## Dependence of the lattice parameter a of SiGe (P-6m2) on share of Ge replaced by P

Calculations with PET-OMAD-S, performed in UPET, are used to determine the share of Ge replaced by P at which SiGe (P-6m2) attains a lattice parameter a of 3.899 Å, within 0.001 Å. The admissible settings for a run are limited to 0, 4.17, 6.25 and 12.5 %.

The first run, at 0 %, gives 3.904 Å. At the limit of the range the value obtained was higher than required. The search therefore moves inward to 4.17 %, for which the calculation gives 3.899 Å. This result lies within the tolerance, and the search ended.